The question is at which thickness of a film with (010) faces the work function of Ni2SiGe (P2_1/m) reaches 4.740 eV, within 0.002 eV. I answered it with PBEsol calculations in VASP. For this I'm restricted to runs at 5, 6.7, 8.4 and 10.1 Å.

My first run was at 6.7 Å, which gives 4.733 eV.

The value is below the target, and with a single point I can't tell the direction, so I tried 8.4 Å next, which gives 4.739 eV. That meets the target: at 8.4 Å I get 4.739 eV, after two runs in total.